Finding the strain along [110] under uniaxial stress that gives CaBr2 (rutile) a target uniaxial stress

The question here is which strain along [110] under uniaxial stress brings the uniaxial stress of CaBr2 (rutile) to 0.79 GPa within 0.08 GPa, and we address it with MACE-MPA-0 in MACE 0.3.16. Runs were possible at -2, -1, +1 and +2 % and at no other settings, which limits the question to these points.

A first calculation at -2 % gives -0.84 GPa. The value so far was too low. Because more stretching needs more tensile stress, the next run used +1 %, which gave 0.39 GPa. A linear estimate from the last two runs points to about +2.0 %, so we run at +2 %, the closest available setting, and obtain 0.75 GPa. This meets the target of 0.79 GPa within the tolerance, and the search stops.